The question is which of 10 crystals that contain hafnium has a mean nearest-neighbour distance of 2.33 Å, within 0.03 Å. I calculated the mean nearest-neighbour distance one candidate at a time with PBE in VASP.

The mean atomic mass is already known for every candidate, as listed below.

| candidate | structure | mean atomic mass (u) |
|---|---|---|
| Zr5HfTi4Si6 | Amm2 | 62 |
| Sr2HfSnO6 | P4/m | 57 |
| ZrHfAl4C5 | R3m | 40 |
| Zr2HfTiSe8 | Amm2 | 87 |
| HfTiGe2O8 | C222 | 42 |
| Hf3Ta2WN6 | P-6 | 97 |
| ZrHf6C7 | R-3m | 89 |
| Hf2SiGeO8 | Cm | 49 |
| ZrHfGe2 | P4/mmm | 104 |
| Zr2HfTaGe4 | Pmmm | 104 |

Earlier results for crystals that contain hafnium suggest that the mean nearest-neighbour distance is mostly larger when the mean atomic mass is higher. That guided my choice. I started with Hf2SiGeO8, which gives 1.76 Å. To bring the value up, ZrHf6C7 is chosen for its higher mean atomic mass (89 u). Result: 2.33 Å. This crystal is the one I was searching for.